# A crystal with a chosen minimum direct gap among crystals of space group Pm

This entry searches 14 crystals of space group Pm for a minimum direct gap of 1.8 eV within 0.1 eV, calculating one candidate at a time by r2SCAN in VASP. Each candidate's mean atomic mass is given below. These values are known before the search starts.

```
candidate   mean atomic mass (u)
Zn2TeSe                    84.33
Bi5Sb3S12                  89.74
HfSi3Ge2N8                 37.15
GaAl3N4                    25.84
Nb2VPO10                   30.55
AlGa2Sb3                   88.62
Zn5HgSe6                   83.44
Bi5Sb3Se12                117.89
AlGaIn4Sb6                107.21
Hf3Ge3N8                   61.82
Si5GeN8                    23.22
MgZn3O4                    35.56
Bi5Sb3Te12                147.07
ScAl3B4N8                  17.57
```

In earlier results for crystals of space group Pm, crystals with a higher mean atomic mass mostly had a smaller minimum direct gap. I rely on this when picking the next candidate.

1. HfSi3Ge2N8 comes first and gives 3.1 eV.
2. Since the result lies above the target, I choose a candidate with a higher mean atomic mass. It is Zn5HgSe6 (83.44 u), and the result is 1.1 eV.
3. A straight line through the last two results puts the target at a mean atomic mass of about 67.24 u. Of the candidates left, Hf3Ge3N8 comes nearest with 61.82 u, and it gives 1.8 eV.

This is the crystal I was looking for.